## Sc12MnCoTe4 (P-62m): mean nearest-neighbour distance as a function of biaxial strain in the (0001) plane

The question is at which biaxial strain in the (0001) plane the mean nearest-neighbour distance of Sc12MnCoTe4 (P-62m) reaches 2.858 Å, within 0.001 Å. Calculations with MACE-MPA-0 in MACE 0.3.16 answer it. Only the settings 0, +0.75, +1.5 and +2.25 % are available for runs.

The first run, at 0 %, gives 2.836 Å. The result up to now is too low. The relevant fact is that stretching a crystal usually moves its atoms apart. This points toward +0.75 %. At +0.75 % the value is 2.844 Å. By a linear estimate, the target lies near +2.06 %. The next run uses +2.25 %, which is nearest. It gives 2.858 Å. This lies within the tolerance, and the search ends.